Among 16 crystals that contain lanthanum, which one reaches a volume per atom of 21.0 Å³, to within 0.6 Å³? Candidates are calculated one by one with PBE in SIESTA.

The candidates and their known mean atomic masses are:

```
candidate           structure  mean atomic mass (u)
LaAuGe                 P6_3mc                 136.2
KLaHf2O6                 Pmm2                  63.1
LaYRe4Si2C2              Amm2                 105.3
LaH2                 fluorite                  47.0
La3Si2F                 P-4m2                  82.0
CaLa4HgSe8                I-4                 102.0
KLaHf2Se6              P4/mmm                 100.9
LaRu3Sn2               P6/mmm                 113.3
LaLuTa2O8                  P2                  67.0
LaBi                rock salt                 173.9
La3ReO8                  Cmcm                  60.9
LaPd2Ge2               I4/mmm                  99.4
La2YAlO6               P4/mmm                  49.0
LaNi2P2                I4/mmm                  63.6
LaTa2AlO8                  P2                  54.6
LaAlO3       cubic perovskite                  42.8
```

For crystals that contain lanthanum, those whose mean atomic mass is higher have mostly had a volume per atom that is larger as well, according to earlier results. That guides which candidate comes next.

I start with LaYRe4Si2C2, which gives 16.2 Å³.

The value falls short, so I move to LaAuGe, where the mean atomic mass is higher (136.2 u). It gives 24.3 Å³.

A straight line through the last two results puts the target at a mean atomic mass of about 123.6 u. Of those left, LaRu3Sn2 comes nearest (113.3 u). It gives 20.6 Å³.

This is the crystal that was looked for, so the search ends here.